# Search for a target elastic constant C11 among crystals that contain carbon

Among 12 crystals that contain carbon, the one with an elastic constant C11 of 320.9 GPa, within 20.0 GPa, is sought. Candidates are calculated one after another with PET-OMat-S, using UPET 0.3.1. The table below lists the formation energy of each candidate as obtained in earlier calculations.

```
candidate	formation energy (eV/atom)
MgAl2GeC (P3m1)	0.1331
TiTa4NbC6 (P3m1)	-0.6764
In2CN (R-3m)	0.8821
Ru4SiC3 (R3)	0.4102
La3InC (Pm-3m)	-0.3637
Hf3Al2W3C4 (P-3m1)	-0.4581
MgCdC2S6 (R-3)	-0.1370
TaSi5C6 (P3m1)	-0.1353
VMoSi2C4 (P3m1)	0.0711
ZrSi6C7 (I-4m2)	-0.1583
Ta2Nb2CN2 (I-4m2)	-0.8332
TaNbCN (P6_3mc)	-0.8210
```

Previous results for crystals that contain carbon show formation energy and elastic constant C11 varying in opposite directions in most cases, those with a higher formation energy having a lower elastic constant C11. This was used to direct the search.

In2CN is calculated first and gives 242.4 GPa.

The result lies below the target, so Ru4SiC3, whose formation energy is lower at 0.4102 eV/atom, is calculated next. It yields 242.8 GPa.

To raise the result, a candidate with a lower formation energy is selected: MgAl2GeC (0.1331 eV/atom), giving 109.2 GPa.

The calculation for MgAl2GeC moved the result away from the target, in contradiction to the rule of thumb. The formation energy alone does not decide the outcome, and further candidates are calculated. Since the result is too low, Hf3Al2W3C4 is chosen next for its lower formation energy of -0.4581 eV/atom. Its calculated value is 337.1 GPa.

As the result lies within the tolerance, the search ended with this crystal.